We want to find, among 14 crystals of four elements, a crystal with an effective hole mass of 0.65 mₑ, allowing 0.03 mₑ either way. The effective hole mass is calculated one candidate after another with PBEsol in VASP.

For each candidate, the band gap has been calculated before, and we gather these values in the table below.

| candidate | band gap (eV) |
|---|---|
| LiZr2BiSe6 (Pmm2) | 0.32 |
| Al8SbAs3P4 (R3m) | 0.72 |
| ZnAgPS4 (I-4) | 2.30 |
| ZnGaCuS3 (Cm) | 0.60 |
| GaInB2N4 (Amm2) | 1.81 |
| Mg6Te3Se2S (Pm) | 1.85 |
| Al7Ga2As6P3 (Cm) | 1.29 |
| CdPb3Te3Se (Amm2) | 0.32 |
| Y4AlInN6 (P3m1) | 1.01 |
| Zn6Te3Se2S (P31m) | 0.40 |
| HgPb3Te3S (Pmm2) | 0.30 |
| Li2CdSnS4 (Pmn2_1) | 1.95 |
| BaCaMg4Bi4 (P2/m) | 0.41 |
| Na2SnPbI6 (P4/mmm) | 0.50 |

To guide the choice, we use what earlier results for crystals of four elements show, namely that a larger band gap usually comes with a larger effective hole mass. We start with Li2CdSnS4, for which the calculation gives 0.74 mₑ. We are above the target and therefore move to a smaller band gap. For Mg6Te3Se2S, at 1.85 eV, we find 0.67 mₑ. This is the crystal we were looking for, and it took two runs to find it.